For BaZrO3 (cubic perovskite), we search for the biaxial strain in the (110) plane that gives a band gap of 4.693 eV within 0.010 eV, using HSE06@PBE in GPAW. Before these calculations, we relax all crystal structures with PBE. A run is possible at 0, +0.8, +1.6 and +2.4 %, and at no setting in between or beyond.

The first run, at 0 %, gives 4.985 eV. A value that is too high at the outermost setting leaves only one direction open. The search therefore tries +1.6 % next and obtains 4.796 eV.

A straight line through the last two runs reaches the target at about +2.47 %. The nearest available setting is +2.4 %, which gives 4.697 eV. The result is close enough to the target, and no further run is needed.

The table below lists every run described above, in the order we made them.

\begin{tabular}{lr}
\hline
strain (\%) & band gap (eV) \\
\hline
0 & 4.985 \\
1.6 & 4.796 \\
2.4 & 4.697 \\
\hline
\end{tabular}